Selection of crystals of space group P3m1 by minimum optical phonon frequency

This search looked among 8 crystals of space group P3m1 for one with a minimum optical phonon frequency of 137 cm⁻¹, within 5 cm⁻¹. Candidates were calculated one after another using PBEsol in VASP. Values of the volume per atom were available from earlier calculations for all candidates. They are collected in the table below.

```
candidate  volume per atom (Å³)
MgSiP2                     21.1
Al2InAs2P                  23.7
TiTaN                      12.6
GaAuPdSb                   19.4
CoCuSnBi                   18.3
TaNbC                      13.7
HgCdSe2                    28.7
ZnCd5S6                    23.9
```

Earlier results for crystals of space group P3m1 showed that those with a larger volume per atom mostly had a lower minimum optical phonon frequency. This guided the choice of candidates.

The first calculation, for GaAuPdSb, gave a minimum optical phonon frequency of 67 cm⁻¹.

The result was below the target, and the next candidate was chosen with a smaller volume per atom. This was TiTaN (12.6 Å³), which gave 165 cm⁻¹.

From the last two results, a straight line pointed to a volume per atom of about 14.5 Å³. The remaining crystal closest to this was TaNbC, with 13.7 Å³. Its result was 150 cm⁻¹.

This was too high, so a crystal with a larger volume per atom came next: CoCuSnBi, with a volume per atom of 18.3 Å³. It gave 115 cm⁻¹.

The search closed without a result. From the values obtained and the rule that guided the choice of candidates, the volume per atom sought lay between 13.7 Å³ and 18.3 Å³. Of the candidates still untried, none fell between these limits. Among the crystals computed, TaNbC was closest, at 150 cm⁻¹.